Searching among crystals of space group P2/m for a given mean nearest-neighbour distance

This section searches 13 crystals of space group P2/m for a mean nearest-neighbour distance of 1.77 Å, with a tolerance of 0.05 Å. The mean nearest-neighbour distance is calculated for each candidate in turn, with PET-MAD-S 1.6+D3(BJ) in UPET.

The mean atomic mass of each candidate is already known and is listed below:

| candidate | mean atomic mass (u) |
|---|---|
| AsPTe3 | 97.7 |
| MgZnBr4 | 68.2 |
| ScAg2SbS4 | 63.8 |
| CaPbI4 | 125.8 |
| Hf3SiO8 | 57.6 |
| TiPtS4 | 61.9 |
| YSc5N6 | 33.1 |
| GeSn3Se8 | 88.4 |
| ScAg2AsS4 | 58.0 |
| CaMgZn4As4 | 62.6 |
| MgPb3I8 | 138.4 |
| PtSnSe2S2 | 89.3 |
| Si3GeO8 | 23.7 |

The choice is guided by a trend seen in earlier results for crystals of space group P2/m: those with a higher mean atomic mass mostly show a larger mean nearest-neighbour distance. The first candidate is CaMgZn4As4, with a mean nearest-neighbour distance of 2.56 Å. The result is above the target. The next candidate, Si3GeO8, has a lower mean atomic mass of 23.7 u and gives 1.78 Å. Since the value is within the tolerance, this crystal is the answer, and no further crystals need to be checked.